Which of 15 crystals that contain platinum has a maximum atomic spin moment of 3.38 μB, to within 0.09 μB? Calculations with PBEsol in GPAW, one candidate at a time, answer this. Structures were not relaxed in these runs but taken from a prior relaxation with PBE. Earlier calculations provide the density of states near the Fermi level for every candidate, shown here.

```
candidate	DOS within 0.2 eV of the Fermi level (states/eV per atom)
MnGaPtRu (F-43m)	0.613
MnInPt (P6_3/mmc)	0.568
Mn3Fe5Pt2 (R-3m)	1.542
CoCu6Pt (P-6m2)	0.837
FeNiPtW (P4mm)	0.827
MnPdPt2 (P4mm)	1.173
CoNiCuPt (P4mm)	1.013
Fe2NiPt (P2/m)	0.887
Ni3Pt (Cu3Au type)	1.646
MnCoNiPt (P4mm)	1.455
FeNi4Pd2Pt (P4mm)	1.243
CoCuPt (P3m1)	0.972
MnPtAs (half-Heusler)	0.284
FeNiPt2 (P4/mmm)	0.850
Fe3NiPdPt (Pmm2)	0.610
```

In earlier work on crystals that contain platinum, the maximum atomic spin moment has generally been smaller where the density of states near the Fermi level is higher, so we pick candidates with that in mind. For Mn3Fe5Pt2, the first candidate, the calculated maximum atomic spin moment is 2.74 μB. This is below the target, so we move to a crystal with a lower density of states near the Fermi level, namely FeNi4Pd2Pt (1.243 states/eV per atom), which gives 2.97 μB. The last two results, taken on a straight line, reach the target at a density of states near the Fermi level of approximately 0.710 states/eV per atom. The candidate closest to this value is MnGaPtRu (0.613 states/eV per atom), for which the result is 3.34 μB. That matches the target of 3.38 μB, and the search stops after three runs.